## Candidates from crystals of two elements with a prescribed band gap

The aim of this search is to identify, among 10 crystals of two elements, one whose band gap equals 2.189 eV to within 0.080 eV. Each candidate was calculated individually with VASP at the HSEsol level. Structural relaxation had been carried out with PBE+D3(BJ) before the present calculations.

Known values of mean atomic mass for the candidates are collected in the table below.

| candidate | structure | mean atomic mass (u) |
|---|---|---|
| HfTe2 | CdI2 type | 144.56 |
| PtSe2 | CdI2 type | 117.67 |
| SiS2 | CdI2 type | 30.74 |
| WSe2 | P6_3/mmc | 113.93 |
| ZrTe2 | CdI2 type | 115.47 |
| Sb2Se3 | Pnma | 96.09 |
| TiTe2 | CdI2 type | 101.02 |
| HgS | P3_221 | 116.33 |
| TiS3 | P2_1/m | 36.01 |
| HgS | rock salt | 116.33 |

Earlier results for crystals of two elements show that those with a higher mean atomic mass mostly have a smaller band gap, and this trend was used to guide the choice of candidates.

Starting with PtSe2, the calculated band gap is 0.000 eV.

This is too low, so a crystal with a lower mean atomic mass was chosen next: TiS3, with a mean atomic mass of 36.01 u. It gives 1.032 eV.

Since the result is too low, a candidate with a lower mean atomic mass was selected, namely SiS2 (30.74 u), which gives 2.134 eV.

Its value matches the target of 2.189 eV within the tolerance, so this is the crystal being looked for.